For MnCdO2 (R-3m), I searched for the biaxial strain in the (0001) plane that brings the mean nearest-neighbour distance to 2.2644 Å ± 0.0020 Å. All runs used PBE in GPAW. In this setup, runs are possible only at -2.4, -1.2, 0, +1.2 and +2.4 %.

I started at 0 % and obtained 2.2742 Å.

At this point the result is too high. I know that stretching a crystal usually moves its atoms apart, so the next setting to try is -1.2 %. It gave 2.2637 Å. The result lies within the tolerance of the target, so no further runs are needed.